At which biaxial strain in the (001) plane does the volume per atom of Ga2In6Se5S3 (Pm) reach 26.8 Å³, within 0.1 Å³? PBE+D3(BJ) calculations in VASP answer this. No setting other than -2.4, -1.6, -0.8 and 0 % can be run.

A first calculation at 0 % returns 27.1 Å³.

It is known that stretching a crystal usually gives it more volume. The value so far is too high, so the search continues with −0.8 %, which yields 26.8 Å³.

This matches the target within the tolerance. The search ends here, after two runs.